What we set out to find was the thickness of a hydrogen-capped film with (110) faces that brought the minimum direct gap of GeSn (zinc blende) to 0.338 eV within 0.070 eV, using PBE calculations in CP2K. Only the settings 4.4, 6.6, 8.8 and 11 Å are admissible for the calculations.

We opened with a run at 6.6 Å. It returned 0.972 eV.

The value was above the target, but a single point did not show the direction, so we tried 11 Å next and got 0.300 eV.

So we had hit the target within the tolerance and stopped.